Screening antimony-doped crystals by their maximum gap near the Fermi level

We are looking for a crystal among 10 antimony-doped crystals whose maximum gap near the Fermi level is 0.405 eV to within 0.080 eV. The maximum gap near the Fermi level is calculated for one candidate after another, using LDA in VASP.

Earlier calculations already give the distance to the site's neighbours of each candidate, as listed in the following table.

```
candidate  crystal structure                                                                defect  mean distance to neighbours (Å)
ZnTe             zinc blende                                            Sb-doped, cell of 32 atoms                             2.54
SiO2                  P3_221                                            Sb-doped, cell of 27 atoms                             1.96
SiGe             zinc blende                                            Sb-doped, cell of 32 atoms                             2.62
Si                   diamond                                            Sb-doped, cell of 32 atoms                             2.56
ZrSnO4                  Cmmm                                            Sb-doped, cell of 24 atoms                             2.08
Mg2ZnO3                P-3m1  Sb-doped, +1.2% biaxial strain in the (0001) plane, cell of 24 atoms                             2.26
Si3Ge3N8                  C2                                            Sb-doped, cell of 28 atoms                             2.05
Si2GeO6                   C2                                            Sb-doped, cell of 36 atoms                             1.96
GeSn3O8                 Immm                                            Sb-doped, cell of 24 atoms                             2.04
Si2GeN4                  R3m                                            Sb-doped, cell of 28 atoms                             2.01
```

To choose among the candidates, we relied on a trend seen in earlier results for antimony-doped crystals: a larger distance to the site's neighbours mostly goes with a smaller maximum gap near the Fermi level.

First we calculate Sb-doped Si3Ge3N8, which gives 1.742 eV.

This is too high, so we next take a crystal with a larger distance to the site's neighbours: Sb-doped Si, whose distance to the site's neighbours is 2.56 Å. It gives 0.356 eV.

With this result the crystal meets the requirement, and the search stops.